I ask which of 17 crystals of three elements has a band gap of 4.144 eV, within 0.200 eV, and calculate the band gap for one candidate at a time with evGW@r2SCAN in VASP 6.6.1. The structures used here had been relaxed beforehand with PBEsol, not with the method of the calculations themselves. Each candidate's mean atomic mass is given below. These values are known before the search starts.

```json
[
  {"candidate": "CrBiO3", "structure": "R3c", "mean atomic mass (u)": 61.79},
  {"candidate": "Li3PO4", "structure": "Pmn2_1", "mean atomic mass (u)": 14.47},
  {"candidate": "CrSbO3", "structure": "R3c", "mean atomic mass (u)": 44.35},
  {"candidate": "Si2N2O", "structure": "Cmc2_1", "mean atomic mass (u)": 20.04},
  {"candidate": "ScNbO4", "structure": "Cmmm", "mean atomic mass (u)": 33.64},
  {"candidate": "ZnSiP2", "structure": "I-42d", "mean atomic mass (u)": 38.85},
  {"candidate": "ScCrO3", "structure": "R3c", "mean atomic mass (u)": 28.99},
  {"candidate": "MgGeAs2", "structure": "I-42d", "mean atomic mass (u)": 61.69},
  {"candidate": "VCu3S4", "structure": "P-43m", "mean atomic mass (u)": 46.23},
  {"candidate": "Ga2HgSe2", "structure": "R-3m", "mean atomic mass (u)": 99.60},
  {"candidate": "Ti2N2O", "structure": "Cmc2_1", "mean atomic mass (u)": 27.95},
  {"candidate": "Zr2N2O", "structure": "I4/mmm", "mean atomic mass (u)": 45.29},
  {"candidate": "B3AsP2", "structure": "Pmm2", "mean atomic mass (u)": 28.22},
  {"candidate": "KMnSb", "structure": "P4/nmm", "mean atomic mass (u)": 71.93},
  {"candidate": "ScTaO4", "structure": "Cmmm", "mean atomic mass (u)": 48.32},
  {"candidate": "Hf2N2O", "structure": "I4/mmm", "mean atomic mass (u)": 80.20},
  {"candidate": "Al2HgSe2", "structure": "R-3m", "mean atomic mass (u)": 82.50}
]
```

In earlier results for crystals of three elements, crystals with a higher mean atomic mass mostly had a smaller band gap. I rely on this when picking the next candidate. A first calculation, for MgGeAs2, gives a band gap of 1.891 eV. The value falls short of the target. Next comes ZnSiP2, with a lower mean atomic mass of 38.85 u, and it gives 2.092 eV. Since the result lies below the target, I choose a candidate with a lower mean atomic mass. It is Li3PO4 (14.47 u), and the result is 10.192 eV. Drawing a straight line through the two latest results, I expect the target at a mean atomic mass of roughly 32.67 u. Among those left, ScNbO4, at 33.64 u, is nearest, and I obtain 4.215 eV. This crystal fits 4.144 eV, and it ends the search after four runs.